We look for an elastic constant C11 of 95.52 GPa, within 7.00 GPa, among 15 crystals that contain zinc. Each candidate is calculated in turn with SevenNet-0 in SevenNet.

Earlier calculations give the following values of formation energy for the candidates.

\begin{tabular}{lr}
\hline
candidate & formation energy (eV/atom) \\
\hline
Zn2Be2SeS3 (P3m1) & -0.841 \\
Zn2Cd2TeSe3 (P3m1) & -0.606 \\
ZnCu2SiO4 (P-3m1) & -1.064 \\
Zn3AlGaO6 (R3m) & -1.845 \\
Mg6ZnSe7 (R-3m) & -1.100 \\
ZnBe2Cd2Te5 (R3m) & -0.387 \\
MgZnCd3Te5 (R3m) & -0.563 \\
MgZnSe2 (P3m1) & -0.973 \\
ZnSiO3 (R32) & -2.047 \\
MnZnS2 (R3m) & -0.685 \\
MgZn4CdO6 (R3) & -1.586 \\
CeZnCuO4 (I4mm) & -1.870 \\
MgZnCdO3 (P3m1) & -1.672 \\
Mg3ZnS4 (Pm-3m) & -1.185 \\
Zn2PdPt (P4/mmm) & -0.555 \\
\hline
\end{tabular}

In previous results for crystals that contain zinc, the elastic constant C11 is mostly lower when the formation energy is higher. That trend guides which candidate to try. The search begins with MgZnCd3Te5, whose elastic constant C11 is 52.82 GPa. Since the value lies below the target, we take Zn2Be2SeS3, whose formation energy is lower at -0.841 eV/atom. Its result is 114.64 GPa. A straight line through the last two results puts the target at a formation energy of about -0.755 eV/atom. Of the crystals left, MnZnS2 comes nearest, at -0.685 eV/atom, and gives 94.26 GPa. So this crystal meets the target 95.52 GPa, and no further candidates need to be checked.